This brief seeks the biaxial strain in the (0001) plane that brings the volume per atom of GaN (wurtzite) to 11.55 Å³ within 0.03 Å³, using LDA in CP2K. The choice of setting is confined to 0, +1, +2 and +3 %.

The first run, at 0 %, gives 11.22 Å³.
With the result too low and given that stretching a crystal usually gives it more volume, the search moves to +1 %: 11.39 Å³.
From the last two runs, a linear estimate places the target at roughly +1.9 %. The run at +2 %, the nearest setting, yields 11.56 Å³.
This is within the tolerance, so the search ends.

The complete set of runs, listed in the order performed, is as follows.

```
strain (%)  volume per atom (Å³)
0                          11.22
1                          11.39
2                          11.56
```